# Tuning the mean nearest-neighbour distance of PtRh2Mo (Pmm2) by strain along [010] under uniaxial stress

For PtRh2Mo (Pmm2), we look for the strain along [010] under uniaxial stress that gives a mean nearest-neighbour distance of 2.701 Å within 0.002 Å, using vdW-DF-C09 calculations in SIESTA. We restrict the calculations to the settings 0, +0.75, +1.5 and +2.25 %, since the setup admits no others.

We begin with a run at 0 %. It gives 2.679 Å.

So far the value is too low. We know that stretching a crystal usually moves its atoms apart. The next run therefore uses +1.5 % and returns 2.701 Å. This lies within the tolerance, and the search ends after two runs.